Here the volume per atom of NaCoO2 (R-3m) should come out at 8.799 Å³, within 0.010 Å³. The unknown is the strain along [0001] under uniaxial stress. We search for it with LDA runs in SIESTA. We can only run the calculations at -4.5, -3, -1.5 and 0 %.

The first run is at 0 %. It gives 8.954 Å³. The current value is too high. It is known that stretching a crystal usually gives it more volume. This points towards −3 %, which gives 8.795 Å³. That is close enough to 8.799 Å³. The search stops after two runs.